Finding the thickness of a film with (010) faces that gives TiNbO4 (Cmmm) the surface energy I want

The aim is to locate the thickness of a film with (010) faces for which the surface energy of TiNbO4 (Cmmm) comes to 0.468 J/m² within 0.001 J/m², using PBE in the unnamed code. Only 3.4, 6.8, 10.2 and 13.6 Å are available as settings for the runs.

The search begins at 13.6 Å, which gives 0.418 J/m².

The first run used the setting at the very end of the range, and its result was too low, so the search continued with the settings on the only side left, beginning with 6.8 Å. It gave 0.468 J/m². The result is within the tolerance, which ends the search after two runs.